We look among 10 crystals that contain antimony for one with a minimum direct gap of 3.517 eV, within 0.200 eV. The candidates are calculated one after the other with HSE06@PBE, using GPAW 26.7.0. The calculations use structures that had previously been relaxed with r2SCAN. The table below gives the mean atomic mass of each candidate, which is known in advance.

```
candidate,mean atomic mass (u)
Li3Sb (P6_3/mmc),35.65
Al3InSb3As (Cm),79.50
Al5In3Sb8 (P3m1),90.84
RbSbF6 (R-3),40.15
K6NbSbSe8 (R3),67.56
Ga3Sb2P (Imm2),80.61
LiWSbO6 (Imma),45.39
Mg3Sb2 (Pn-3m),63.29
AlGaSbAs (P3m1),73.35
TaSbO5 (P2/m),54.67
```

Since earlier results for crystals that contain antimony show the minimum direct gap mostly to be smaller when the mean atomic mass is higher, the candidates are chosen with this in mind.

1. We start with Al3InSb3As. Its minimum direct gap is 0.907 eV.
2. The result is below the target. We therefore move to a lower mean atomic mass and take TaSbO5 (54.67 u), which gives 3.439 eV.

That matches the target, 3.517 eV, and the search ends here.